Which of 13 crystals that contain iron has a net spin moment per atom of 1.64 μB, within 0.07 μB? The net spin moment per atom is calculated with TPSS in VASP, one candidate at a time. Structures: relaxed with PBE before these calculations.

Earlier calculations give the density of states near the Fermi level of each candidate:

| candidate | structure | DOS within 0.2 eV of the Fermi level (states/eV per atom) |
|---|---|---|
| Fe2Ni | P-3m1 | 1.128 |
| LaYFe2O6 | P4/mmm | 0.497 |
| La2ScFeO6 | P4/mmm | 0.417 |
| FeCo2Pd | P4mm | 0.825 |
| Fe2NiRu | P4/mmm | 1.531 |
| ZnFe6Sn | P2/m | 0.675 |
| Cr3Fe3Pb2 | P-6m2 | 0.515 |
| FeNi6Pt | Pmm2 | 1.276 |
| Sc2AlFeO6 | Fm-3m | 0.343 |
| ZnFe6Si | P2/m | 0.604 |
| FeCo | C2/m | 0.745 |
| Cr3Fe3Ge2 | P-6m2 | 0.766 |
| Fe2Ni2PdPt3 | Pmm2 | 0.811 |

Earlier results for crystals that contain iron show that those with a higher density of states near the Fermi level mostly have a larger net spin moment per atom. This guides the choice.

FeCo comes first and yields 2.20 μB. To come down, the search turns to a lower density of states near the Fermi level: LaYFe2O6 (density of states near the Fermi level 0.497 states/eV per atom) yields 0.57 μB. By a straight line through the last two results, the target lies at a density of states near the Fermi level of about 0.660 states/eV per atom, so ZnFe6Sn (0.675 states/eV per atom) is next: 1.88 μB. Linear estimate from the last two results: density of states near the Fermi level about 0.642 states/eV per atom. Closest remaining: ZnFe6Si at 0.604 states/eV per atom, result 1.68 μB. This matches 1.64 μB within the tolerance, so this crystal is the one looked for.